## Screening crystals of three elements for a wanted maximum zone-centre phonon frequency without LO shift

Target: a maximum zone-centre phonon frequency without LO shift of 220 cm⁻¹, within 10 cm⁻¹, for one of 13 crystals of three elements. Calculations are done one at a time with PET-OMat-S in UPET. Known volume per atom values for the candidates, from earlier calculations:

```
candidate	volume per atom (Å³)
CuBiTe2 (R3m)	33.39
Mn3Ga2Fe3 (C2/m)	12.20
CoIrGe2 (P2_1)	14.15
Ru4GeSn (P-6)	15.79
Ru6SiGe2 (P-6)	14.31
Na2PdI6 (I4/mmm)	37.65
ZrMnSi2 (Pmn2_1)	14.72
MgZn3O4 (P3m1)	12.36
TaCr4C5 (R-3m)	9.10
Sc3In2N5 (C2/m)	12.13
TiNb3Co8 (P-4m2)	12.54
Li2CuSn (Heusler)	15.48
Ni4IrSi10 (Immm)	13.76
```

Earlier results for crystals of three elements show that those with a larger volume per atom mostly have a lower maximum zone-centre phonon frequency without LO shift. This guides the choice.

The first calculation, for TiNb3Co8, gives 357 cm⁻¹.

To bring the value down, Ru4GeSn is chosen (volume per atom 15.79 Å³, larger). Result: 329 cm⁻¹.

The result is above target. Next comes CuBiTe2, whose volume per atom is larger at 33.39 Å³, and it gives 170 cm⁻¹.

After three runs, still no crystal found. Target: 220 cm⁻¹. Going by the results and the search rule, the volume per atom of the wanted crystal should lie between 15.79 Å³ and 33.39 Å³. None of the remaining candidates lies there. The nearest result was that of CuBiTe2, 170 cm⁻¹.